Goal: find the strain along [100] under uniaxial stress at which NbCrMo2N4 (P2/m) has a density of 8.465 g/cm³, within 0.005 g/cm³. We use PBEsol calculations in VASP. The data set covers 0, +0.75, +1.5 and +2.25 % and no other settings.

The search begins at 0 %, with a result of 8.528 g/cm³. So far the result is too high. We know that stretching a crystal usually lowers its density. This points to +1.5 %, which gives 8.465 g/cm³. This is close enough to 8.465 g/cm³. The search is complete.